At what thickness of a film with (001) faces does the work function of ZrTe (Pnma) reach 3.85 eV, to within 0.01 eV? In this example we answer that question with PBE calculations in Quantum ESPRESSO. Each calculation has to use one of the settings listed here: 3.5, 7, 10.5 and 14.1 Å.

At 10.5 Å, the first run comes out at 3.77 eV. That is too low, and a single run cannot tell us which way to go, so we make a second run at 3.5 Å. It gives 4.02 eV.

The results at 3.5 Å and 10.5 Å lie on either side of the target, so we choose 7 Å, between them, and get 3.85 eV. This is near enough to 3.85 eV, so we stop after three runs.